The task is to find the biaxial strain in the (001) plane at which the maximum zone-centre phonon frequency without LO shift of Hf2TiSiO8 (Cmm2) reaches 877.3 cm⁻¹, within 3.0 cm⁻¹, using PBEsol calculations in VASP. Runs are possible at -3, -2, -1 and 0 % only, so the answer has to be one of these settings.

The first run, at 0 %, gives 831.1 cm⁻¹. Starting at the edge of the range produced a result that was too low. The search therefore continues on the one remaining side with -2 %, for which the calculation gives 875.2 cm⁻¹. This is within the tolerance, and the search ends after two runs.